The question: which of 12 crystals that contain nickel has a density of states near the Fermi level of 0.258 states/eV per atom, within 0.030 states/eV per atom? We calculate the density of states near the Fermi level with MS2 in VASP 6.6.1, one candidate at a time. For the structures, we relied on a prior relaxation with r2SCAN. For each candidate we already know the mean atomic mass, shown in the table below.

```
candidate   structure  mean atomic mass (u)
VNi2             Immm                  56.1
CoNi3SiGe        P3m1                  56.0
Ni2AuBi         F-43m                 130.8
Ta2Ni          I4/mcm                 140.2
Ni2PtSi6       I4/mmm                  53.4
ZrHf2NiSi4         Pm                  77.4
AlNi2Au         F-43m                  85.3
Zr2Ni          I4/mcm                  80.4
NiSi             Pmmn                  43.4
NiCu5Sn2         Amm2                  76.7
Ni4SiGe         P-6m2                  55.9
Ni2W             Cmcm                 100.4
```

We can use a trend from earlier results. For crystals that contain nickel, the density of states near the Fermi level is mostly higher where the mean atomic mass is higher.

The first candidate is Ni2W, and its density of states near the Fermi level comes out as 0.426 states/eV per atom. That is too high, so next we take a crystal with a lower mean atomic mass: Zr2Ni, whose mean atomic mass is 80.4 u. It gives 1.022 states/eV per atom. For Zr2Ni, the value went the wrong way despite the rule of thumb. Clearly the mean atomic mass does not decide everything, and the search continues. Since the result is above the target, we pick NiSi, with a lower mean atomic mass of 43.4 u. Result: 0.259 states/eV per atom. That does it: NiSi gives 0.259 states/eV per atom, within tolerance, after three runs.